The question addressed by these PET-OMat-S calculations in UPET is at which thickness of a film with (10-10) faces the mean nearest-neighbour distance of TiTaN2 (P-3m1) equals 2.111 Å, within a tolerance of 0.003 Å. Only the settings 5.1, 7.6, 10.2 and 12.7 Å were available for the runs.

A first calculation at 12.7 Å returns 2.137 Å.

The opening run sat at one end of the available settings, and the value it produced was too high. The remaining candidates all lie on one side, so 10.2 Å comes next. Its result is 2.125 Å.

Since the change was in the right direction but too small, the next calculation goes further, to 7.6 Å, and gives 2.111 Å.

Since this falls within the tolerance, the search is finished.